### Screening crystals that contain bismuth by density of states near the Fermi level

This search goes through 10 crystals that contain bismuth to find one whose density of states near the Fermi level is 0.65 states/eV per atom, within 0.02 states/eV per atom. Candidates are run one at a time with MS2 in VASP.

Earlier calculations have already provided the volume per atom of these candidates. They are listed here.

```
candidate     structure  volume per atom (Å³)
Li2PbBiN           P4mm                 18.85
Li2PbBiP           P4mm                 23.95
Y4BiAsO4           C2/m                 18.97
BiSb          NiAs type                 31.35
In2Bi      antifluorite                 33.06
PtBi          NiAs type                 22.47
CuBiH4             R-3m                 10.05
BiSb        zinc blende                 43.14
Li2PbBiSb          P4mm                 27.62
PdBi          NiAs type                 22.09
```

For crystals that contain bismuth, earlier results suggest that the density of states near the Fermi level is mostly higher when the volume per atom is larger. The choice of candidates follows this trend.

The search begins with PdBi, whose density of states near the Fermi level is 0.46 states/eV per atom. Too low, so we choose a larger volume per atom. The next candidate is In2Bi (33.06 Å³), which gives 0.65 states/eV per atom. Its result is within the tolerance, so the search stops here with this crystal as the answer.